### Finding the biaxial strain in the (0001) plane that gives NaScO2 (R-3m) its target mean nearest-neighbour distance

The question for NaScO2 (R-3m) is at which biaxial strain in the (0001) plane its mean nearest-neighbour distance reaches 2.2343 Å, within 0.0020 Å. We answer it with PBEsol calculations in VASP. Keep in mind that the calculations can only be done at -1.5, 0, +1.5 and +3 %.

We start at +1.5 % and get 2.2173 Å. So far the result is too low. We know that stretching a crystal usually moves its atoms apart, so that points to +3 % as the next setting. It gives 2.2339 Å. Good enough: it is inside the tolerance band around 2.2343 Å, so no further runs are needed.